Which of 9 films with (100) faces has an ionisation energy of 9.0 eV, within 0.1 eV? To answer this, the ionisation energy was calculated for one candidate at a time with r2SCAN in VASP. All crystal structures were relaxed beforehand with PBEsol.

For reference, the table below lists the band gap of all candidates, taken from earlier calculations.

```
candidate         crystal structure                    film  band gap (eV)
SiO2(100)                  P4_12_12                   5.0 Å            6.4
CsHF2(100)                   I4/mcm                  12.2 Å            7.2
MgCd4Te3Se2(100)              I-4m2                   9.0 Å            1.9
SnO2(100)                    rutile                   9.5 Å            2.2
In5SbAs4(100)                 I-4m2                   4.4 Å            1.4
Hf3SiO8(100)                   Cmmm                   9.9 Å            2.3
ZnCd4Se2S3(100)                Imm2                   4.1 Å            2.6
Zn2GeSn2O8(100)                C2/m                   5.2 Å            2.7
Al3AsP2(100)                      –  8 Å, As at the surface            1.6
```

The choice of candidates was guided by earlier results for films with (100) faces, in which those with a larger band gap mostly show a higher ionisation energy.

For Zn2GeSn2O8(100), the first candidate, the result is 7.4 eV. Below target. Next is SiO2(100), chosen for its larger band gap (6.4 eV), with the result 9.0 eV. Because this result lies within the tolerance, this crystal is the one sought, identified after two runs.